The goal is a minimum direct gap of 3.520 eV for GaAl3N4 (Cm), with a tolerance of 0.010 eV, and the setting we vary is the biaxial strain in the (001) plane. Each run is a PW91 calculation in ABINIT 10.8.3. Just so it's clear, the relaxation of the structures was done earlier, with PBEsol. We can only run the calculation at a fixed set of settings, namely -1, -0.5, 0, +0.5 and +1 %.

So first we try -1 %. That gives 3.600 eV. So the opening run was at the edge of the range, and it gave too high a value. There is no room to go further out, which means every remaining candidate is on one side. We take 0 % next and get 3.518 eV. That is within the tolerance, so the search ends here, after two runs. An interpolation between the runs puts an exact 3.520 eV at roughly -0.024 %.